At which share of Sc replaced by Al does the mean nearest-neighbour distance of ScInN2 (P2/m) come to 2.195 Å, within a tolerance of 0.007 Å? Calculations with PET-OMat-S, carried out in UPET, are used to answer this. Runs were possible at 0, 33.3, 66.7 and 100 % only, and the discussion below is confined to these settings.

At 33.3 %, the initial calculation yields a value of 2.219 Å. The result is too high. Since one run alone does not indicate the direction in which to proceed, a further calculation follows at 0 %, which yields 2.281 Å. The last step moved the value in the wrong direction. The next calculation is therefore made on the other side, at 100 %, and gives 2.145 Å. A straight line through the last two results reaches the target at about 63 %. The nearest available setting is 66.7 %, which gives 2.191 Å. The deviation from the target is within the tolerance. The search is accordingly complete after four runs.